Strain along [0001] under uniaxial stress needed for the target density of AlBAs2 (R3m)

We look for the strain along [0001] under uniaxial stress at which AlBAs2 (R3m) has a density of 4.437 g/cm³, within 0.006 g/cm³. All runs use LDA in GPAW. Only the settings -1.5, 0, +1.5 and +3 % are available for runs.

The first run, at 0 %, gives 4.396 g/cm³.

So far the result is too low, and stretching a crystal usually lowers its density. The search therefore moves to -1.5 %, giving 4.433 g/cm³.

That lies within tolerance of the target of 4.437 g/cm³. The search ends after two runs.